### Solution: the biaxial strain in the (11-20) plane needed for a given strain normal to the plane of Al2FeCoAs2 (R-3m)

The task is to find the biaxial strain in the (11-20) plane at which Al2FeCoAs2 (R-3m) has a strain normal to the plane of −1.01 %, to within 0.20 %. The strain normal to the plane is calculated with MACE-MPA-0 in MACE. Only the settings -2, -1, +1 and +2 % are available for the runs, so the answer has to be one of these.

At −1 %, the first calculation gives 0.92 %. It is known that a crystal that is stretched in a plane usually gets thinner across it. Since the value so far is too high, this points the search toward +1 %, and that setting gives −0.97 %. This is within the tolerance of the target, so the search ends here.